At which pressure does the density of La2ScInO6 (P2_1/c) equal 6.694 g/cm³, within 0.020 g/cm³? The question is answered by PBEsol calculations in the unnamed code. Runs are restricted to the settings 0, 3, 6 and 9 GPa.

At 0 GPa, the first run yields 6.565 g/cm³.

At this stage the result was too low. It is known that pressure raises the density. Accordingly, the search moved to 3 GPa, where the calculated value was 6.684 g/cm³.

This satisfies the tolerance. In total the search comprised two runs.